For Mn5Si3 (P6_3/mcm), the biaxial strain in the (0001) plane is varied until the volume per atom comes to 10.73 Å³, within 0.01 Å³. The calculations use PBEsol in VASP. Runs are possible at -1, -0.5, 0, +0.5 and +1 % only.

The first run, at 0 %, gives 10.88 Å³.

Value too high. The correction follows from the fact that stretching a crystal usually gives it more volume, so -1 % is run next and gives 10.74 Å³. This is within the tolerance, and the search ends after two runs.